Here it is shown how the pressure can be found at which the volume per atom of BaMnO3 (P6_3/mmc) equals 12.93 Å³ to within 0.03 Å³. Each run is a calculation with PBEsol in VASP. The choice of settings is limited, since a run can be set up only at 0, 1.5, 3 and 4.5 GPa.

The first run is made at 0 GPa, and a value of 13.52 Å³ is obtained.

So far the result is too high. It is known that pressure lowers the volume per atom. Accordingly, 1.5 GPa is tried next, and 13.31 Å³ is obtained.

A straight line through the last two runs reaches the target at about 4.2 GPa. The nearest setting available is 4.5 GPa, where 12.92 Å³ is obtained.

The difference from the target, 12.93 Å³, is now within the tolerance, so the search can be ended.

A complete list of the runs, in the order in which they were made, is given below.

```
pressure (GPa)  volume per atom (Å³)
0                              13.52
1.5                            13.31
4.5                            12.92
```